The task is to find, among 15 crystals of four elements, one with a linear thermal expansion coefficient at 300 K of 22.90 ×10⁻⁶/K, give or take 0.80 ×10⁻⁶/K. Each candidate is calculated in turn with PET-OMAD-S in UPET 0.3.1. Each candidate's shear modulus is already known from past calculations. The table gathers them in one place.

```
candidate	structure	shear modulus (GPa)
ScZrCo4Si4	Cmmm	100.3
ScAlGaN3	P3m1	141.2
AlBPN	P3m1	101.2
Na2In2SeS3	Cm	27.7
ScHfCo4Si4	Cmmm	99.0
Cs2NaYF6	Fm-3m	19.1
Al2InCu3O6	C2/m	62.6
HfSi2SnO8	Cmmm	131.1
AlGaInAs3	Imm2	30.5
SnPbSeS	R3m	24.4
Sc2AlInN4	R-3m	116.0
Al2GaSb2As	I-4m2	29.8
Ti2NbCN2	I4mm	164.6
CaMo2PbO8	I-4	30.5
SrCaCd4P4	C2/m	34.4
```

Past calculations on crystals of four elements point to a trend. A higher shear modulus mostly comes with a smaller linear thermal expansion coefficient at 300 K. This guides the choice of candidates. We start with Ti2NbCN2. The calculation gives 6.00 ×10⁻⁶/K. The result falls short. We turn to a crystal with a lower shear modulus: Al2InCu3O6, at 62.6 GPa. Its result is 6.52 ×10⁻⁶/K. That is too low, so the next candidate should have a lower shear modulus. The choice is Cs2NaYF6, whose shear modulus is 19.1 GPa. It gives 31.56 ×10⁻⁶/K. A straight line through the last two results puts the target at a shear modulus of about 34.1 GPa. Of the candidates left, SrCaCd4P4 comes nearest, at 34.4 GPa. It gives 14.89 ×10⁻⁶/K. The last two results define a straight line. It reaches the target at a shear modulus of roughly 27.0 GPa. Na2In2SeS3, at 27.7 GPa, is the nearest candidate left, and it gives 21.21 ×10⁻⁶/K. This is below the target. A candidate with a lower shear modulus should help, and SnPbSeS has one, at 24.4 GPa. Its result is 23.44 ×10⁻⁶/K. That makes this crystal the answer. It took six runs to find it.